I want to find which of the 11 crystals that contain arsenic reaches an effective electron mass of 0.339 mₑ, within 0.010 mₑ. To answer this I calculate one candidate at a time with PBE+D4 in CP2K 2026.2. I did not relax the structures in this step. They had been relaxed with PBEsol beforehand.

I collected the band gap of the candidates from earlier calculations in the following table.

| candidate | structure | band gap (eV) |
|---|---|---|
| Al2AsP | P-4m2 | 1.25 |
| Al4BAs5 | Imm2 | 0.84 |
| Al2Ga3As5 | R3m | 0.88 |
| Al4Ga4SbAs7 | Pm | 0.42 |
| Al4BSbAs4 | Imm2 | 1.05 |
| AlGa4InAs2P4 | Cm | 1.22 |
| In3AsP2 | I-4m2 | 0.32 |
| AlGa4As5 | I-4 | 0.68 |
| BaAlAsO3F2 | P-62c | 2.36 |
| Al3InAs2P2 | Fmm2 | 1.29 |
| AlGa3As3P | R3m | 0.95 |

I picked the candidate using earlier results for crystals that contain arsenic, where the effective electron mass is mostly larger when the band gap is larger.

The first candidate is BaAlAsO3F2, with an effective electron mass of 1.702 mₑ. That is too high, so the next candidate should have a smaller band gap. I chose Al2Ga3As5, whose band gap is 0.88 eV. It gives 0.058 mₑ. A linear estimate from the last two results points to a band gap near 1.13 eV. The closest remaining crystal is Al4BSbAs4, at 1.05 eV, which gives 0.340 mₑ. This crystal meets the criterion, so I stopped after three runs.